Which of the 9 sheets that contain tellurium has a density of states near the Fermi level of 0.55 states/eV per atom, to within 0.01 states/eV per atom? The density of states near the Fermi level is calculated for one candidate at a time with LDA in GPAW. The mean nearest-neighbour distance of each candidate is known from earlier calculations and is listed below.

```
candidate	form	mean nearest-neighbour distance (Å)
TaNbPdTe6	single layer	2.6767
Cd2TeSe	single layer	2.7531
ReMoTe4	single layer	2.6575
ZrVTe2Se2	single layer	2.5735
HfTeSe	3 layers	2.6975
In2GeTe2S2	single layer	2.6661
CoTe2	turned 180°, Te over Te	2.4782
MnGe2Te4	single layer	2.6803
In2GeTe3S	single layer	2.7612
```

Among sheets that contain tellurium, a larger mean nearest-neighbour distance has mostly gone with a lower density of states near the Fermi level in earlier results. The search uses this to decide which candidate to try.

1. The search starts with TaNbPdTe6. Its density of states near the Fermi level comes out at 0.27 states/eV per atom.
2. Since the value is too low, CoTe2 is tried next because of its smaller mean nearest-neighbour distance of 2.4782 Å. Its result is 0.55 states/eV per atom.

That matches the target within the tolerance, and the search stops.